At what strain along [001] under uniaxial stress does WSnO5 (Pmn2_1) get a volume per atom of 14.10 Å³, within 0.01 Å³? Calculations with PET-OMAD-S in UPET 0.3.1 answer that. Runs were only possible at 0, +0.8, +1.6 and +2.4 %, so the answer is limited to those points.

At 0 %, the first calculation comes out at 14.05 Å³.

Given that stretching a crystal usually gives it more volume and that the result is too low, +0.8 % is next. That run returned 14.10 Å³. Close enough: the result is within tolerance, and two runs were needed in total.